Adjustment of share of S replaced by Se to meet a density specification for Na3BS3 (C2/c)

Target: a density of 2.0 g/cm³ for Na3BS3 (C2/c), within 0.1 g/cm³. The setting varied is share of S replaced by Se, and the density is calculated with PET-OMat-S using UPET 0.3.1. Only the following settings can be checked: 0, 33.3, 66.7, 83.3 and 100 %.

First, at 83.3 %: 2.9 g/cm³.

That is too high, and one run does not show which way to go. A second run at 33.3 % gives 2.3 g/cm³.

Drawing a straight line through the last two results puts the target near 8 %. At 0 %, the nearest setting available, the result is 2.0 g/cm³.

This lies within tolerance of the target of 2.0 g/cm³, and the search ends after three runs.

Each run discussed so far appears in the following table, listed in the order it was made.

```
share replaced (%)  density (g/cm³)
83.3                            2.9
33.3                            2.3
0                               2.0
```